The aim is to identify, among 9 crystals of space group R3m, a crystal whose elastic constant C12 is 38.81 GPa within 4.00 GPa. Candidates are calculated sequentially with PET-MAD-S 1.6, using UPET.

Earlier calculations give the following values of mean nearest-neighbour distance for the candidates.

| candidate | mean nearest-neighbour distance (Å) |
|---|---|
| Zn3Cd2SeS4 | 2.407 |
| Zn3Cd5SeS7 | 2.437 |
| Ge2SnN4 | 1.979 |
| MoGeC2 | 1.995 |
| Si3GeSn2N8 | 1.917 |
| B4SbAs2P | 2.052 |
| VTlC2 | 1.972 |
| Si2GeSn2 | 2.538 |
| InAlSb2 | 2.708 |

For crystals of space group R3m, earlier results indicate that the elastic constant C12 is mostly lower where the mean nearest-neighbour distance is larger. This trend is used to select the next candidate.

The search begins with Zn3Cd2SeS4, which gives 45.98 GPa.

This is above the target, so a crystal with a larger mean nearest-neighbour distance is taken next: Zn3Cd5SeS7, with a mean nearest-neighbour distance of 2.437 Å. It gives 46.61 GPa.

For Zn3Cd5SeS7, the result departs from the target instead of approaching it. This indicates that the mean nearest-neighbour distance does not account for everything. The search continues nonetheless. Since the value exceeds the target, the search moves to a larger mean nearest-neighbour distance and takes Si2GeSn2 (2.538 Å). Its result is 39.76 GPa.

The result agrees with the target of 38.81 GPa within the tolerance, and this crystal is therefore the one that was sought.